# Finding the right strain along [0001] under uniaxial stress for a chosen band gap in Sc2AlN3 (P-3m1)

Calculations with PBE, run in GPAW, are used here to find the strain along [0001] under uniaxial stress that brings the band gap of Sc2AlN3 (P-3m1) to 0.47 eV within 0.01 eV. The calculations can only be run at a fixed set of settings: -1.6, -0.8, 0, +0.8 and +1.6 %.

The first run, at -0.8 %, gives 0.39 eV.
Since the result falls short and one run cannot tell the direction, another run at +0.8 % is made. The result is 0.47 eV.
That is within the tolerance, so the search ends after two runs.